The aim is to find the biaxial strain in the (001) plane at which the volume per atom of Si3Ge4Sn (Cm) reaches 22.85 Å³ within 0.04 Å³. Each run uses PET-MAD-S 1.6 in UPET 0.3.1. Only the settings -0.8, 0, +0.8 and +1.6 % are available for calculation.

The search starts at 0 %, which gives 23.08 Å³. The last result was too high. The relevant physical fact is that stretching a crystal usually gives it more volume. Accordingly, −0.8 % was chosen next. This run gave 22.83 Å³. This is within the tolerance. The search is complete. Exactly 22.85 Å³ corresponds to about −0.736 % when interpolated between the runs.